# Tuning the volume per atom of In5As3P2 (R3m) through the biaxial strain in the (11-20) plane

Using UPET at the PET-OMAD-S level, I search for the biaxial strain in the (11-20) plane that brings the volume per atom of In5As3P2 (R3m) to 27.110 Å³, with a tolerance of 0.050 Å³. I could only run calculations at -1.5, -0.75, 0, +0.75 and +1.5 %, so the answer is restricted to these settings.

A first calculation at +0.75 % results in 27.344 Å³. At this point my result was too high. It is known that stretching a crystal usually gives it more volume, so the next setting I chose was 0 %, and it yielded 27.080 Å³.

This is close enough to 27.110 Å³ to meet the tolerance, and I stopped there. Between the runs, interpolation gives about +0.085 % as the setting for exactly 27.110 Å³.